Biaxial strain in the (100) plane required for a target minimum direct gap in ZrTi3O8 (P2/m)

For ZrTi3O8 (P2/m), runs with PBE in VASP 6.6.1 were used to locate the biaxial strain in the (100) plane that gives a minimum direct gap of 2.055 eV ± 0.010 eV. Results exist for the settings -3, -1.5, 0, +1.5 and +3 % only. Intermediate settings were not computed.

At 0 %, the initial calculation yields 1.968 eV. As the result falls short of the target and its dependence is not yet known, a further run is made at -3 %. It gives 2.227 eV.

From the last two points, a linear estimate puts the target at roughly -1.0 %. The nearest setting is -1.5 %, where the result is 2.058 eV. This value lies within the tolerance of the target, and the search stops after three runs.